Using PBEsol in GPAW 26.7.0, we search for the biaxial strain in its plane that brings the mean nearest-neighbour distance of ZrSeS (single layer) to 2.5908 Å, accepting any result within 0.0008 Å. The setup allows runs at 0, +0.5, +1 and +2 % only, and nothing in between.

The search begins at 0 %, with a result of 2.5868 Å. Our current value was too low. Physics helps here: stretching a crystal usually moves its atoms apart. That fixes the side of the next setting, +0.5 %, and the run there gave 2.5906 Å. That result falls inside the tolerance, and the search ends after two runs.